# Crystals that contain hafnium: screening by maximum zone-centre phonon frequency without LO shift

Among 14 crystals that contain hafnium, one with a maximum zone-centre phonon frequency without LO shift of 215 cm⁻¹ within 30 cm⁻¹ is sought. vdW-DF-C09 calculations in SIESTA treat one candidate at a time.

Earlier calculations give the volume per atom of each candidate, listed below.

| candidate | structure | volume per atom (Å³) |
|---|---|---|
| HfVN2 | Pmmn | 9.976 |
| Zr3HfN4 | Cmmm | 11.809 |
| HfMo3N4 | Cmmm | 10.384 |
| ZrHfW2Mo2 | Imm2 | 17.968 |
| YZrHf2 | P-6m2 | 23.521 |
| HfTiPb2O6 | P4/mmm | 13.076 |
| ZrHfB2 | P4/mmm | 14.155 |
| ZrHfPb2O6 | P4mm | 14.299 |
| Hf2Cu | I4/mmm | 18.034 |
| Hf2Ni | antifluorite | 19.181 |
| HfSe2 | CdI2 type | 24.372 |
| HfTiN2 | Pmmn | 10.489 |
| HfCdMoO6 | P312 | 12.561 |
| HfNF | half-Heusler | 11.268 |

Earlier results for crystals that contain hafnium show that those with a larger volume per atom mostly have a lower maximum zone-centre phonon frequency without LO shift. This trend guides the choice of candidates, and it applies only to crystals that contain hafnium.

The first candidate is HfVN2, with a maximum zone-centre phonon frequency without LO shift of 701 cm⁻¹.

Too high: the search moves to a larger volume per atom, choosing Hf2Ni (19.181 Å³). The result is 190 cm⁻¹.

This crystal is the one that was looked for. No further candidates are checked.